### Using biaxial strain in the (11-20) plane to steer LaFe2BiO6 (R3) toward a chosen density

This search concerns LaFe2BiO6 (R3): which biaxial strain in the (11-20) plane gives a density of 7.943 g/cm³, within 0.030 g/cm³? Each run is a PET-OMat-S+D3(BJ) calculation in UPET. The settings available for the runs are -4.5, -3, -1.5 and 0 %, and no others.

First setting: 0 %. Result: 7.438 g/cm³. So far the result is too low. We know that stretching a crystal usually lowers its density, so the next run uses −3 %. It gives 7.734 g/cm³. The linear estimate from the last two runs puts the target near −5.1 %. We run at −4.5 %, the closest setting available, and get 7.947 g/cm³. The result matches the target within the tolerance, so we stop here.